### Target maximum zone-centre vibration frequency of Cd8Te6SeS (Pmm2): scan over share of Cd replaced by Hg

We searched for the share of Cd replaced by Hg that brought the maximum zone-centre vibration frequency of Cd8Te6SeS (Pmm2) to 240.8 cm⁻¹, within 1.0 cm⁻¹, using MACE-MPA-0+D3(BJ) calculations in MACE. Runs were limited to 0, 37.5, 50, 75 and 100 %, and the answer was sought among these settings only.

The search began with a run at 0 % and a result of 249.4 cm⁻¹. The opening run sat at one end of the range of settings, and its result was too high. That left settings on one side only, and the run at 37.5 % that followed gave 248.7 cm⁻¹.

The change was in the right direction but too small, so we went on to 50 % and obtained 248.4 cm⁻¹. Since the last step had not gone far enough, the next run was at 75 %. The result was 240.2 cm⁻¹. That result was close enough to 240.8 cm⁻¹, so the search stopped after four runs.